Target formation energy across crystals of space group R3m

Among 10 crystals of space group R3m, one with a formation energy of -0.552 eV/atom, within 0.030 eV/atom, is sought. Each candidate gets a separate SevenNet-0+D3(BJ) calculation in SevenNet 0.13.0.

The volume per atom of every candidate is known from earlier calculations:

| candidate | volume per atom (Å³) |
|---|---|
| Zn5Pb2Te6S | 30.815 |
| LaScSb2O6 | 17.899 |
| Mg2Zn3Cd2S7 | 21.818 |
| GaSbTeSe2 | 25.492 |
| Mg2Zn5Te6S | 28.231 |
| NbSbN2Cl2 | 17.882 |
| AlGaIn2P4 | 22.697 |
| Ga4TeSeS2 | 24.035 |
| AlCdAsSe | 25.000 |
| GaInS2 | 23.560 |

Among crystals of space group R3m, earlier results link a larger volume per atom to a higher formation energy in most cases. The search uses this.

The search starts with GaSbTeSe2, which gives -0.306 eV/atom.

Above the target. Next is Ga4TeSeS2, whose volume per atom is smaller at 24.035 Å³, giving -0.544 eV/atom.

With this result, the crystal sought is found after two runs.